## The refractive index of crystals that contain hafnium and the search for a target value

The aim is to find which of 12 crystals that contain hafnium has a refractive index of 1.97, within 0.02. The refractive index is calculated for one candidate at a time with PBE in VASP. Earlier calculations provide the minimum direct gap of each candidate, as listed below.

| candidate | minimum direct gap (eV) |
|---|---|
| HfGeO4 (Pc) | 3.41 |
| Li8HfO6 (R-3) | 5.56 |
| Sr2HfTiO6 (Pmm2) | 2.91 |
| MgHfN2 (I-42d) | 2.62 |
| ZrHfPb2O6 (R3m) | 3.07 |
| ZrHf3O8 (I-42m) | 4.50 |
| BaSrHfTiO6 (F-43m) | 2.41 |
| HfPbO3 (cubic perovskite) | 2.48 |
| Zr2HfTiO8 (Cmmm) | 2.51 |
| Sr2HfTiO6 (Amm2) | 3.16 |
| HfTiO4 (P-42_1m) | 2.41 |
| Sr2HfTiO6 (Fm-3m) | 2.47 |

The choice was guided by earlier results for crystals that contain hafnium, among which those with a larger minimum direct gap mostly have a lower refractive index.

We start with BaSrHfTiO6, which gives a refractive index of 2.31.

Too high, so a crystal with a larger minimum direct gap is tried: ZrHf3O8, at 4.50 eV, which gives 2.27.

This is too high, so a crystal with a larger minimum direct gap is next: Li8HfO6, whose minimum direct gap is 5.56 eV. It gives 1.83.

To reach the target of 1.97, the search rule and the values obtained so far call for a minimum direct gap in the range 4.50 eV to 5.56 eV. The untried candidates all lie outside this range, and for this reason no further runs were made. The best result remains that of Li8HfO6, 1.83.